# Selecting from films with (001) faces that contain oxygen by work function

The task is to find, among 12 films with (001) faces that contain oxygen, a crystal with a work function of 2.5 eV within 0.1 eV. We use PBE in VASP and treat the candidates one by one. For each candidate, the mean nearest-neighbour distance is already known from previous calculations. The table collects these values.

```
candidate      crystal structure                     film  mean nearest-neighbour distance (Å)
NaTmO2(001)             I4_1/amd                    7.7 Å                                2.241
LiO2(001)                   Pnnm                    3.9 Å                                1.558
Sr2FeO4(001)              I4/mmm                   12.4 Å                                2.105
EuO(001)               rock salt                    5.1 Å                                2.353
RhRuO4(001)               P2_1/c                    7.7 Å                                1.920
RhO2(001)                 rutile                    9.3 Å                                1.919
TiWO4(001)                  P2/c                    7.3 Å                                1.901
SrCuO2(001)                 Cmcm                    6.0 Å                                2.048
Mn3Ni2O5(001)                  –  11 Å, Ni at the surface                                2.036
Sr2AgO4(001)              I4/mmm                   18.7 Å                                2.179
LiFeO2(001)             I4_1/amd                    4.2 Å                                2.021
HfWO4(001)                  P2_1                   15.6 Å                                2.038
```

The choice of the next candidate follows a trend seen in earlier results for films with (001) faces that contain oxygen: a larger mean nearest-neighbour distance mostly comes with a smaller work function.

We begin with LiFeO2(001), which gives 4.8 eV. Too high a value calls for a larger mean nearest-neighbour distance. With 2.353 Å, EuO(001) fits, and its calculation yields 2.5 eV. Here the result agrees with the target of 2.5 eV, which identifies this crystal as the one sought.